Which thickness of a film with (11-20) faces brings MgCdSe2 (P3m1) to the target minimum direct gap?

This part looks for the thickness of a film with (11-20) faces that gives MgCdSe2 (P3m1) a minimum direct gap of 1.93 eV, within 0.04 eV. All runs use LDA in SIESTA. The geometries come from an earlier relaxation with PBEsol. We can only run the calculation at 4.3, 6.4, 8.5 and 10.7 Å.

The starting point is 8.5 Å, with a result of 2.10 eV. This is above the target, and one point is not enough to show which way to move. A second run at 6.4 Å gives 2.26 eV. The last step went the wrong way, so we go to the other side, to 10.7 Å. That gives 1.92 eV. This is close enough to the target of 1.93 eV, and the search ends after three runs.